The strain along [111] under uniaxial stress that gives HfRu (CsCl type) a chosen volume per atom

The target is a volume per atom of 16.337 Å³ for HfRu (CsCl type), within 0.010 Å³. The setting to vary is strain along [111] under uniaxial stress. Each run uses PBEsol in VASP. The settings at which a calculation may be performed are restricted to -1.5, 0, +1.5 and +3 %.

Start at +1.5 %. The result is 16.515 Å³. So far the result was too high. It is known that stretching a crystal usually gives it more volume. That pointed to 0 % as the next setting. The run gave 16.427 Å³. A linear estimate puts the target near -1.5 %. The nearest setting available is -1.5 %. There the result is 16.341 Å³. This is within the tolerance. The search ends here.